The task is to find the share of I replaced by Cl at which CuI (zinc blende) has a volume per atom of 21.66 Å³, within 0.40 Å³. The calculations are carried out with LDA in SIESTA. The runs are restricted to 0, 25, 50, 75 and 100 %, and no other settings can be used.

At 25 %, the first calculation gives 24.08 Å³.

That value is too high, but a single run does not show in which direction to move. A second run at 50 % gives 21.93 Å³. The target of 21.66 Å³ is met within the tolerance, and the search ends here.